Calculations with PET-OMat-S in UPET 0.3.1 are used to find the strain along [100] under uniaxial stress at which the mean nearest-neighbour distance of ZrTiSi4 (F222) is 2.612 Å, within 0.001 Å. Runs can be performed at -2.4, -1.2, 0, +1.2 and +2.4 % and at no other settings.

The first run, at 0 %, gives 2.608 Å. The current value is too low. It is known that stretching a crystal usually moves its atoms apart. The search therefore moves to +2.4 %, which yields 2.616 Å. The straight line through the two most recent results meets the target at roughly +1.2 %. At +1.2 %, the nearest setting that can be used, the calculation gives 2.612 Å. The result is within the tolerance, so the search is complete after three runs.